There are 8 crystals of space group R-3m that contain iodine to choose from. We want one whose formation energy is -1.70 eV/atom, within 0.02 eV/atom, and we calculate one candidate at a time with r2SCAN in VASP. Before we begin, it helps to see what is known. Earlier calculations give the following mean nearest-neighbour distances for the candidates.

\begin{tabular}{lr}
\hline
candidate & mean nearest-neighbour distance (Å) \\
\hline
RbICl2 & 2.8105 \\
Li4IN & 2.1590 \\
Sr2IN & 2.8653 \\
CsICl2 & 2.8333 \\
KICl2 & 2.7812 \\
KNaI2 & 3.3328 \\
Cu2H3IO3 & 1.3693 \\
Pb2IN & 2.8243 \\
\hline
\end{tabular}

Earlier results for crystals of space group R-3m that contain iodine show that those with a larger mean nearest-neighbour distance mostly have a lower formation energy. We use this to guide the choice.

First in line is Cu2H3IO3. The calculated formation energy is -0.76 eV/atom.

Too high. To bring the value down, we move to a larger mean nearest-neighbour distance. The next candidate is Li4IN with 2.1590 Å, and it gives -0.80 eV/atom.

The value is above the target. We therefore choose KNaI2, which has a larger mean nearest-neighbour distance of 3.3328 Å, and obtain -1.70 eV/atom.

This crystal meets the target of -1.70 eV/atom. The search took three runs.